This search goes through 9 crystals of space group Cm that contain oxygen to find a minimum direct gap of 5.212 eV within 0.100 eV. The calculations use r2SCAN+rVV10 in the unnamed plane-wave code, one candidate at a time. For all candidates, the mean atomic mass is known in advance, as listed below.

| candidate | mean atomic mass (u) |
|---|---|
| W3Te5O | 133.9 |
| W4S3O5 | 76.0 |
| Y2ZrSiO7 | 37.2 |
| SiGeN2O | 28.9 |
| Sc2SiGeO7 | 27.5 |
| Y2SiSnO7 | 39.7 |
| NbVO5 | 32.0 |
| AgCNO | 37.5 |
| Y2TiSiO7 | 33.3 |

The choice of candidates is guided by earlier results for crystals of space group Cm that contain oxygen. In these, the minimum direct gap is mostly smaller when the mean atomic mass is higher.

1. For Y2SiSnO7, the first candidate, the minimum direct gap is 4.512 eV.
2. Since the value is too low, Sc2SiGeO7 is taken next for its lower mean atomic mass of 27.5 u. The result is 5.223 eV.

This crystal meets the target within the tolerance. The search is complete.